For Zn2GaAgSe4 (I-42m), I searched for the strain along [110] under uniaxial stress that brings the uniaxial stress to -1.63 GPa ± 0.20 GPa. All runs used r2SCAN+D4 in the unnamed code. The available settings are limited to -2.4, -1.2, +1.2 and +2.4 %, and I have no runs at any other value.

At +1.2 %, the first result was 0.79 GPa. At this point the result is too high. I know that more stretching needs more tensile stress, so the next setting to try is -1.2 %. It gave -0.82 GPa. The linear estimate from the two latest runs is -2.4 %. Taking the nearest setting, -2.4 %, I obtained -1.65 GPa. The result lies within the tolerance of the target, so no further runs are needed.